Finding the pressure at which Sn2SeS3 (Cm) reaches a given minimum direct gap

Search for the pressure that brings the minimum direct gap of Sn2SeS3 (Cm) to 1.559 eV, within 0.010 eV, using HSE06@PBE calculations in GPAW 26.7.0. Structures were relaxed beforehand with r2SCAN+D3(BJ). The available settings are 0, 1.5, 3 and 6 GPa. No runs are possible between or beyond them.

Starting at 0 GPa gives 1.583 eV. An end setting was used first and its value is too high. Only one side is left to search, and 3 GPa comes next, with 1.500 eV. Drawing a straight line through the last two points puts the target near 0.9 GPa. The closest setting on offer is 1.5 GPa. Result: 1.533 eV. Search ended without a match. The target (1.559 eV) falls between the results for 0 GPa and 1.5 GPa, which are adjacent settings, yet both are outside tolerance. 0 GPa comes nearest with 1.583 eV. Linear interpolation puts the target at roughly 0.7 GPa.